# Selecting a crystal from crystals that contain sulfur by its shear modulus

This search looks among 16 crystals that contain sulfur for one whose shear modulus equals 37.86 GPa, within 2.00 GPa. Candidates are calculated one after the other with SevenNet-l3i5 in SevenNet. The following table gives the formation energy of the candidates, as obtained in earlier calculations.

\begin{tabular}{lrr}
\hline
candidate & structure & formation energy (eV/atom) \\
\hline
Nb4BPS2 & P-3m1 & -0.855 \\
Cd4Te2SeS & Amm2 & -0.531 \\
Be2Hg2SeS3 & P3m1 & -0.418 \\
Zn2Cd2SeS3 & Cm & -0.688 \\
Ag2HgSnS4 & Ama2 & -0.237 \\
Hf4SO7 & P1 & -3.174 \\
Cd2Cu2SeS3 & Cm & -0.323 \\
CdCu2SiSe2S2 & Fmm2 & -0.449 \\
Zr3Hf2S10 & C2/m & -1.330 \\
Sn3PbSeS3 & Immm & -0.442 \\
Cd7Te2Se2S3 & Imm2 & -0.573 \\
AlGa3TeSeS2 & P1 & -0.519 \\
Pb2SeS & C2/m & -0.551 \\
LiSiBS4 & I-4 & -0.718 \\
MgZnCdS3 & Cmc2\_1 & -0.943 \\
ZnHgS2 & P3m1 & -0.435 \\
\hline
\end{tabular}

Among crystals that contain sulfur, a higher formation energy has mostly gone with a lower shear modulus in earlier results. This trend guides the choice of candidates. For the first candidate, Pb2SeS, the calculation gives 22.76 GPa. To bring the value up, the next candidate should have a lower formation energy. The choice is MgZnCdS3, at −0.943 eV/atom, which gives 19.73 GPa. With MgZnCdS3, the result moved away from the target instead of toward it. The formation energy is a useful guide but not a complete one, and the search continues. Because the value is too low, the search turns to Zr3Hf2S10, which has a lower formation energy (−1.330 eV/atom). The calculation gives 37.90 GPa. This crystal is the one that was looked for, so the search ends here.